Reaching a target volume per atom for GaInP2 (P3m1) by adjusting the biaxial strain in the (0001) plane

The target is a volume per atom of 22.055 Å³ for GaInP2 (P3m1). A deviation of up to 0.090 Å³ is acceptable. We change the biaxial strain in the (0001) plane and calculate with PET-MAD-S 1.6 in UPET 0.3.1. Keep in mind that only a few settings are available. They are -2.4, -1.2, 0, +1.2 and +2.4 %.

Our starting point is 0 %. There the calculation gives 22.950 Å³.

The current value is too high. Here the physics helps, since stretching a crystal usually gives it more volume. The next setting is therefore -1.2 %. It gives 22.520 Å³.

A straight line through the two latest points crosses the target at roughly -2.5 %. So we go to -2.4 %, the nearest setting. This gives 22.098 Å³.

We have hit the target within the tolerance. The search is over.